This search runs through 10 crystals that contain chromium, one calculation at a time, until one has a density of 6.481 g/cm³, within 0.300 g/cm³. All calculations use PBE in Quantum ESPRESSO.

Each candidate comes with a known mean atomic mass, as listed here.

| candidate | structure | mean atomic mass (u) |
|---|---|---|
| MgCrO3 | cubic perovskite | 24.9 |
| NbCr2 | P6_3/mmc | 65.6 |
| TaCr2 | cubic Laves | 95.0 |
| CrW3N4 | P3m1 | 82.4 |
| LiCrF4 | I4_1/amd | 22.5 |
| Cr2BiAsO6 | R3 | 48.4 |
| TiCrCN | R3m | 31.5 |
| ZnCrTlFe | P4mm | 94.4 |
| Ti6CrAlC4 | P-6m2 | 34.5 |
| Ba2CrSi2O8 | P4bm | 39.3 |

In earlier results for crystals that contain chromium, the mean atomic mass and the density have mostly risen together, so that a higher mean atomic mass meant a higher density. The search follows this trend.

First in line is ZnCrTlFe, with a result of 9.743 g/cm³. To bring the value down toward the target, we take NbCr2, with a lower mean atomic mass of 65.6 u. Its result is 7.798 g/cm³. A linear estimate from the two latest results suggests a mean atomic mass of roughly 46.1 u. Among those not yet tried, Cr2BiAsO6 is nearest, with 48.4 u. Its result is 6.517 g/cm³. The target of 6.481 g/cm³ has now been reached closely enough, and this crystal ends the search after three runs.